The aim here is to find the pressure at which the maximum zone-centre phonon frequency without LO shift of Be (hcp) reaches 785 cm⁻¹ within 6 cm⁻¹, using PET-OMAD-S calculations in UPET. Runs are available at 0, 4, 8, 12 and 16 GPa and at no other settings, which means the setting in question can only be one of these.

A first calculation at 0 GPa yields 701 cm⁻¹. With the first run placed at an extreme setting and its result too low, the remaining choices all lay on one side of it. The search therefore continued with 8 GPa, and the result there was 757 cm⁻¹. Drawing a straight line through the two most recent points puts the target at roughly 12.0 GPa, and the run at 12 GPa, the nearest available setting, yields 786 cm⁻¹. This satisfies the tolerance, and the search is complete.